Wanted is the strain along [001] under uniaxial stress at which the minimum direct gap of NaZnP (P4/nmm) comes to 1.549 eV, give or take 0.010 eV. The answer comes from calculations with HSE06@PBE in GPAW. All calculations start from structures relaxed with PBEsol. Results can be obtained at -3, -1.5, 0, +1.5 and +3 % only.

A first calculation at 0 % yields 1.715 eV.

The result is too high, and one run cannot show the direction. So the next run is at +3 %, which gives 1.784 eV.

This moved the result away from the target. The next run goes the other way, to -1.5 %, and gives 1.640 eV.

Joined by a straight line, the last two runs reach the target at about -4.3 %. So the next run is at -3 %, the nearest setting available. It gives 1.555 eV.

This is within the tolerance. The search ends.